Matching a wanted minimum direct gap within crystals that contain zinc

Among 9 crystals that contain zinc, we search for one whose minimum direct gap is 1.509 eV within 0.050 eV. The candidates are calculated one by one with HSE06@PBE, using GPAW 26.7.0. Structural relaxation was done beforehand with PBE.

For every candidate we already know the mean atomic mass, as listed below.

```
candidate,mean atomic mass (u)
ZnGa4CdO8 (C2/m),42
MgZn2CdO4 (Cm),41
CaZn5O6 (P-4m2),39
Zn2SiO4 (I4/mmm),32
Zn3CdTe2Se2 (P-4m2),90
ZnHg2Te3 (C2),142
MgZn5Hg2Te8 (P3m1),111
ZnP2 (P2_1/c),42
Zn3Cd5S8 (Cm),63
```

In crystals that contain zinc, as earlier results show, the minimum direct gap mostly decreases as the mean atomic mass becomes higher. This served as our guide in the search.

We start with MgZn2CdO4, which gives 2.331 eV. Since the value is too high, the next choice is Zn3CdTe2Se2, with a higher mean atomic mass of 90 u. Its result is 1.497 eV. That is within tolerance: Zn3CdTe2Se2 gives 1.497 eV, against a target of 1.509 eV.